Which of 8 crystals of space group P-43m that contain carbon has a band gap of 2.976 eV, within 0.060 eV? We calculate the band gap for one candidate at a time, with LAK in VASP. Earlier calculations supply one number per candidate: its volume per atom. The table gives these numbers.

| candidate | volume per atom (Å³) |
|---|---|
| Ge3C5 | 10.559 |
| Sn3C5 | 13.350 |
| SnC7 | 8.286 |
| SiC7 | 6.939 |
| SiSn3C4 | 14.796 |
| Si3C5 | 9.245 |
| GeC7 | 7.335 |
| Si3SnC4 | 11.760 |

Among crystals of space group P-43m that contain carbon, a larger volume per atom mostly goes with a smaller band gap, according to earlier results. The search uses this to pick the next candidate.

1. First up is SiSn3C4, with a band gap of 2.208 eV.
2. The result is below the target. We turn to a crystal with a smaller volume per atom: Sn3C5, at 13.350 Å³. Its result is 0.000 eV.
3. The result for Sn3C5 moved away from the target, against the rule of thumb. So the volume per atom is not all that counts. The search goes on. To bring the value up, we need a smaller volume per atom. SiC7 has 6.939 Å³ and gives 3.362 eV.
4. A straight line through the last two results puts the target at a volume per atom of about 7.675 Å³. Of the crystals left, GeC7 comes closest, at 7.335 Å³. It gives 2.955 eV.

That matches the target of 2.976 eV. The search ends here, after four runs.